I ask at which strain along [001] under uniaxial stress the density of NbP (I4_1md) reaches 6.421 g/cm³, within 0.010 g/cm³, and answer it with PBE calculations in GPAW 26.7.0. I can only run calculations at the following settings: -1.5, 0, +1.5 and +3 %.

The first run, at 0 %, gives 6.438 g/cm³. I next try +1.5 %, because the current value is too high and stretching a crystal usually lowers its density. The run gives 6.390 g/cm³. No available setting meets the target. The neighbouring settings 0 % and +1.5 % give results on either side of 6.421 g/cm³, and neither is close enough. I report 0 % as the closest, with 6.438 g/cm³, and estimate by linear interpolation that the target would be reached at about +0.5 %.